Target: volume per atom of SiGe2C (P-4m2) equal to 17.494 Å³ ± 0.050 Å³, varying the biaxial strain in the (100) plane. Method: LAK, run in VASP 6.6.1. Only the settings -2, -1, 0, +1 and +2 % can be computed.

At 0 % the calculation yields 16.907 Å³. Present result: too low. Relevant relation: stretching a crystal usually gives it more volume. Next setting: +1 %. Result at +1 %: 17.187 Å³. A straight line through the last two runs reaches the target at about +2.1 %. The nearest available setting is +2 %, which gives 17.476 Å³. The deviation from 17.494 Å³ is within the tolerance. The search is complete after three runs.